### Searching among crystals of space group P6_3mc for a given shear modulus

Which of 10 crystals of space group P6_3mc has a shear modulus of 68.9 GPa, within 2.0 GPa? The shear modulus is calculated for one candidate at a time with SevenNet-l3i5 in SevenNet.

The following values of volume per atom come from earlier calculations on the candidates.

| candidate | volume per atom (Å³) |
|---|---|
| TaGaC2 | 13.252 |
| MgO | 12.300 |
| ScCdGe | 20.469 |
| SiSnC2 | 13.228 |
| Mg2Ge3O8 | 10.691 |
| MgZnSe2 | 25.384 |
| TiSiC2 | 11.887 |
| Hg2SeS | 28.973 |
| CdO | 17.130 |
| MoSiC2 | 11.537 |

For crystals of space group P6_3mc, earlier results suggest that the shear modulus is mostly lower where the volume per atom is larger. The choice of candidates follows this trend. The first candidate is Hg2SeS, with a shear modulus of 12.7 GPa. That is too low, so a crystal with a smaller volume per atom comes next: CdO, whose volume per atom is 17.130 Å³. It gives 20.0 GPa. To bring the value up, a crystal with a smaller volume per atom is chosen: MoSiC2, at 11.537 Å³. It gives 64.0 GPa. A straight line through the last two results puts the target at a volume per atom of about 10.914 Å³. Among the crystals left, Mg2Ge3O8 comes nearest, at 10.691 Å³, and gives 69.0 GPa. This is the crystal the search was looking for, found after four runs.